Goal: a lattice parameter a of 2.8033 Å for Al2CoNi (P4/mmm), within 0.0010 Å, by choosing the pressure. Method: PET-OMAD-S, run in UPET. Runs are available only at 0, 1.5, 3, 4.5 and 6 GPa.

First run: at 6 GPa, the result is 2.7785 Å. So far the value is too low. We know that pressure usually shortens the lattice parameters. The search therefore moves to 3 GPa. The result is 2.7902 Å. By a linear estimate, the target lies at about −0.4 GPa. The nearest setting available is 0 GPa, which yields 2.8028 Å. This falls within the tolerance. No further runs are needed.